Using PBE in VASP 6.6.1, we search for the pressure that brings the lattice parameter a of CuGeO2 (P4/nmm) to 3.7377 Å, accepting any result within 0.0030 Å. We can run the calculation at 0, 2.5, 5 and 7.5 GPa, but not at settings between these values.

At 0 GPa, the starting point, the result is 3.7824 Å. Our current value was too high. Physics helps here: pressure usually shortens the lattice parameters. That fixes the side of the next setting, 5 GPa, and the run there gave 3.7371 Å.

This result is inside the tolerance, so the search is complete. An interpolation between the runs puts the exact value of 3.7377 Å at about 4.93 GPa.